## Selecting from crystals that contain indium by density of states near the Fermi level

Which of 8 crystals that contain indium has a density of states near the Fermi level of 0.16 states/eV per atom, to within 0.03 states/eV per atom? To answer this, the density of states near the Fermi level is calculated for one candidate at a time, with MS-B86bl in VASP.

Each candidate's volume per atom, known from earlier work of this kind, is given in the table that follows.

```
candidate           volume per atom (Å³)
ZrInNi4 (F-43m)                     13.5
In2Cu (I4/mcm)                      19.5
Ga2InBi2As (I-4m2)                  31.2
In4Bi3Sb (I4mm)                     29.8
InAs (NiAs type)                    23.4
Zr3In (I4/mmm)                      22.4
InAs (rock salt)                    23.1
AlIn3Sb3N (P3m1)                    28.9
```

Among crystals that contain indium, a larger volume per atom has mostly gone together with a lower density of states near the Fermi level in earlier results, and this is used to choose among the candidates. The first candidate is InAs (NiAs type), whose density of states near the Fermi level comes out as 0.39 states/eV per atom. That is too high, so the next candidate is a crystal with a larger volume per atom: AlIn3Sb3N, whose volume per atom is 28.9 Å³. It gives 0.17 states/eV per atom. Since this agrees with 0.16 states/eV per atom, the crystal sought has been found, after two runs.